**Which of the crystals of space group F-43m has the elastic constant C12 we want?**

There are 15 crystals of space group F-43m to choose from, and the target is an elastic constant C12 of 133.58 GPa, within 5.00 GPa. Each candidate gets its own SevenNet-l3i5 calculation in SevenNet.

The table below lists the volume per atom of each candidate, taken from earlier calculations.

\begin{tabular}{lr}
\hline
candidate & volume per atom (Å³) \\
\hline
MnCoNiSi & 11.262 \\
Cu2AuSn & 16.529 \\
AlW4S8 & 17.922 \\
CoNi2Cu & 11.003 \\
CoCu2Au & 13.368 \\
MnCoNiPb & 14.342 \\
In5CuSe8 & 26.480 \\
MgZnAl4O8 & 9.755 \\
GaW4Se8 & 20.877 \\
MnCoNiGe & 11.924 \\
MgZnIn4O8 & 13.284 \\
MgZnGa4O8 & 10.799 \\
Al4CdCuO8 & 10.284 \\
GaNiCuAu & 13.905 \\
CdFe5O8 & 11.935 \\
\hline
\end{tabular}

Guided by earlier results for crystals of space group F-43m, the search relies on the finding that those with a larger volume per atom mostly show a lower elastic constant C12.

The search starts with MnCoNiPb, which gives 120.13 GPa.

Since the value is below the target, MgZnIn4O8 follows, its volume per atom of 13.284 Å³ being smaller. It returns 108.27 GPa.

The result for MgZnIn4O8 moved away from the target, against the rule of thumb, so volume per atom is not all that counts. The search goes on. To bring the value up, a crystal with a smaller volume per atom is chosen: CoNi2Cu, at 11.003 Å³. It gives 188.08 GPa.

Going by a straight line through the last two results, the target should sit at a volume per atom of about 12.561 Å³. Next comes CdFe5O8 (11.935 Å³), giving 133.14 GPa.

This crystal fits, and the search ends here.